### The band gap of crystals that contain gallium: finding a match to a target

The target is a band gap of 3.6 eV, within 0.2 eV, among 15 crystals that contain gallium. Each candidate is calculated separately with LAK in VASP. The structures were relaxed beforehand with PBEsol. For all candidates the mean atomic mass is known beforehand:

| candidate | structure | mean atomic mass (u) |
|---|---|---|
| MnGa | P4/mmm | 62.3 |
| GaInTe2 | I4/mcm | 109.9 |
| MnGaRh2 | Heusler | 82.6 |
| MgAlGaO4 | R3m | 26.4 |
| Sc2Al2GaSb5 | Cc | 82.2 |
| AlGaSbAs | R3m | 73.3 |
| AlGa3AsP3 | R3m | 50.5 |
| AlGaAg2Te4 | P3m1 | 102.9 |
| Cs2KGaCl6 | F-43m | 58.7 |
| GaIn2 | Fmmm | 99.8 |
| Sc2Al2GaInN6 | Cm | 34.4 |
| AlGa3O6 | Cm | 33.2 |
| Al2GaIn3N6 | Cm | 46.0 |
| ScGa3Cu4O8 | P-3m1 | 39.8 |
| Ga2In3AsN4 | Imm2 | 61.5 |

Earlier results for crystals that contain gallium show that those with a higher mean atomic mass mostly have lower values of band gap. This guides the choice. First comes GaIn2, which gives 0.0 eV. The value is too low, so ScGa3Cu4O8 is tried next for its lower mean atomic mass of 39.8 u. It gives 1.5 eV. That is too low, so a crystal with a lower mean atomic mass comes next: AlGa3O6, with 33.2 u. It gives 3.7 eV. The search therefore ends here with the crystal sought.